### Search over biaxial strain in the (0001) plane for a prescribed maximum zone-centre phonon frequency without LO shift of BAs (P6_3/mmc)

The question addressed here is which biaxial strain in the (0001) plane gives BAs (P6_3/mmc) a maximum zone-centre phonon frequency without LO shift of 915.4 cm⁻¹, with a tolerance of 10.0 cm⁻¹. The answer is obtained from rev-vdW-DF2 calculations in VASP. The set of admissible settings is restricted to -3, -1.5, 0, +1.5 and +3 %.

A first calculation is carried out at 0 %. It gives 812.4 cm⁻¹.

Being below the target, this result calls for a second run to show the direction of change. At +1.5 %, the value is 765.7 cm⁻¹.

The straight line through the two latest results crosses the target at about −3.3 %. Accordingly, the next run is made at −3 %, the closest available setting. It gives 912.5 cm⁻¹.

This value agrees with the target of 915.4 cm⁻¹ within the tolerance, so no further run is required.